# Share of Re replaced by W as a control on the lattice parameter a of ReO3 (ReO3 type)

For ReO3 (ReO3 type), the question is which share of Re replaced by W yields a lattice parameter a of 5.46 Å within 0.01 Å. Calculations with MACE-MPA-0, carried out in MACE 0.3.16, provide the answer. It should be kept in mind that the calculations were restricted to 0, 33.3, 66.7 and 100 %.

We begin at 33.3 %, where the calculation yields 5.39 Å. This is too low, and a single run does not show which way to go, so a second run is made at 0 %. It gives 5.36 Å. The direction of that step was wrong. Trying 66.7 % on the other side instead, the result is 5.42 Å. The value approached the target but did not reach it. Moving on to 100 %, the result is 5.46 Å. The value falls within the tolerance, and the search stops here, having used four runs.

For reference, all of these runs are collected in the following table in the order they were made.

| share replaced (%) | a (Å) |
|---|---|
| 33.3 | 5.39 |
| 0 | 5.36 |
| 66.7 | 5.42 |
| 100 | 5.46 |